**Selecting from films with (10-10) faces by surface energy**

Among 12 films with (10-10) faces, we seek one with a surface energy of 0.59 J/m² (within 0.10 J/m²). Candidates are calculated singly, with PBE in VASP, until one meets this.

Each candidate's mean nearest-neighbour distance, known from earlier work of this kind, is given in the table that follows.

| candidate | crystal structure | film | mean nearest-neighbour distance (Å) |
|---|---|---|---|
| Hf2TiCN2(10-10) | P-3m1 | 8.3 Å | 2.079 |
| Ti3CN2(10-10) | P-3m1 | 7.9 Å | 1.986 |
| Sc2GaN3(10-10) | P-3m1 | 10.9 Å | 2.066 |
| GaInS3(10-10) | R32 | 7.4 Å | 2.380 |
| PdSb(10-10) | NiAs type | 14.3 Å | 2.735 |
| AlGa2In3N6(10-10) | P31m | 15.2 Å | 1.975 |
| InAgO2(10-10) | R-3m | 4.8 Å | 2.066 |
| TiAlC2(10-10) | R-3m | 5.3 Å | 1.919 |
| MgAl(10-10) | R-3m | 3.5 Å | 2.858 |
| CdSe(10-10) | wurtzite | 15.2 Å | 2.645 |
| LiAg(10-10) | R-3m | 5.9 Å | 2.702 |
| Zr2TiN3(10-10) | P-3m1 | 11.0 Å | 2.121 |

For films with (10-10) faces, previous results indicate that the surface energy is mostly lower where the mean nearest-neighbour distance is larger. The search makes use of this when choosing the next crystal.

First, Sc2GaN3(10-10) is calculated, giving 2.56 J/m². That is too high, so the next candidate is a crystal with a larger mean nearest-neighbour distance: PdSb(10-10), whose mean nearest-neighbour distance is 2.735 Å. It gives 0.64 J/m². This is the crystal that was sought, so the search stops after two runs.